This section seeks the biaxial strain in the (001) plane that brings the density of Ba2CaWS6 (I4/m) to 4.799 g/cm³, within 0.009 g/cm³. The calculations are done with PBEsol in Quantum ESPRESSO 7.5. Only the settings -3, -2, -1 and 0 % were available for the runs.

The first run, at 0 %, gives 4.737 g/cm³. It is known that stretching a crystal usually lowers its density. With the present value too low, the next run therefore uses −2 %, which yields 4.858 g/cm³. According to a linear estimate from the last two runs, the target lies near −1.0 %. The closest available setting, −1 %, gives 4.796 g/cm³. With this value inside the tolerance, the search is complete after three runs.